K2MnS2 (Ibam): adjusting the strain along [100] under uniaxial stress to obtain a set uniaxial stress

The aim of this part was to find the strain along [100] under uniaxial stress at which the uniaxial stress of K2MnS2 (Ibam) reached -0.35 GPa, within 0.03 GPa. To answer this, calculations were run with PBEsol in GPAW 26.7.0. Calculations could be done only for the settings -1.5, -0.75, +0.75 and +1.5 %, and no values between or beyond these were available.

The first setting tried was -0.75 %, and the result was -0.17 GPa.

At this point the value was too high. From physics, more stretching needs more tensile stress. Following this, -1.5 % was run next and gave -0.35 GPa. This result was close enough to the target of -0.35 GPa, and the search was stopped after two runs.